Dependence of the volume per atom of AlN (zinc blende) on share of Al replaced by In

For AlN (zinc blende), the share of Al replaced by In was sought at which the volume per atom equals 11.406 Å³ to within 0.200 Å³, using UPET with PET-OMat-S. Calculations are available only at 0, 25, 50, 75 and 100 %.

At 25 %, the first calculation yielded 11.845 Å³.

The value exceeds the target, and with a single point the direction of change is unknown. A second calculation at 75 % gave 14.536 Å³.

Since the result departed further from the target, the search was continued on the other side at 0 %, where 10.663 Å³ was obtained.

Neither 0 % nor 25 % gives a result within the tolerance of the target, although 11.406 Å³ lies between the two. No further settings are available between them. The best result is 11.845 Å³, obtained with 25 %, and the target corresponds to about 16 % on a straight line between the two results.

All runs described above are listed in the following table in the order in which they were carried out.

<table>
<tr><th>share replaced (%)</th><th>volume per atom (Å³)</th></tr>
<tr><td>25</td><td>11.845</td></tr>
<tr><td>75</td><td>14.536</td></tr>
<tr><td>0</td><td>10.663</td></tr>
</table>